Goal: find, among 9 films with (11-20) faces, a crystal with a work function of 4.4 eV, within 0.1 eV. We run r2SCAN in GPAW 26.7.0 on one candidate at a time.

Earlier calculations give us the mean nearest-neighbour distance for each candidate, listed here:

```
candidate        crystal structure   film  mean nearest-neighbour distance (Å)
AlB2(11-20)                 P6/mmm  7.5 Å                                1.903
Si3C(11-20)                   P3m1  5.1 Å                                1.965
BaAlSi(11-20)                P-6m2  6.4 Å                                2.769
NbS(11-20)                 WC type  4.9 Å                                2.495
MoB2(11-20)                 P6/mmm  6.0 Å                                1.931
Al4CuRu(11-20)                R-3m  8.1 Å                                2.457
CuGeAsSe(11-20)                R3m  5.9 Å                                2.379
GeC5(11-20)                   P3m1  4.1 Å                                1.525
NbP(11-20)                 WC type  4.9 Å                                2.503
```

For films with (11-20) faces, a larger mean nearest-neighbour distance has mostly gone with a smaller work function in earlier results, so that's a useful guide here.

The first candidate is NbS(11-20), which gives 3.9 eV. Since the result is below the target, we pick CuGeAsSe(11-20) with its smaller mean nearest-neighbour distance of 2.379 Å. That gives 5.3 eV. A linear estimate from the last two runs points to a mean nearest-neighbour distance of around 2.454 Å. So next is Al4CuRu(11-20), at 2.457 Å, and the result is 4.5 eV. So this is the crystal we were looking for.